Screening sheets that contain oxygen for a target ionisation energy

Among 12 sheets that contain oxygen, a crystal with an ionisation energy of 8.20 eV, within 0.30 eV, was sought. Candidates were calculated one after another using PBEsol in VASP.

The following values of band gap, one per candidate, came from earlier calculations.

```
candidate	band gap (eV)
Rb2O	0.42
CdPO3	1.50
GeSiO3	4.34
Cr2BrClO2	0.55
MgMnH4O4	0.15
BePO3	3.06
AlHO2	4.29
Pb2SO	1.26
ZrTiSeS2O3	0.45
ZnTeO4	2.06
ZrMo2O8	3.26
W3MoO8	1.28
```

Candidates were picked using a trend seen in earlier results for sheets that contain oxygen, where those with a larger band gap mostly showed a higher ionisation energy.

Starting with Cr2BrClO2, the result was 5.32 eV. Since the last result fell short of the target, ZnTeO4 was tried next, as its band gap of 2.06 eV was larger. It gave 8.12 eV. Its result lay close enough to the target of 8.20 eV, so this was the crystal that was looked for.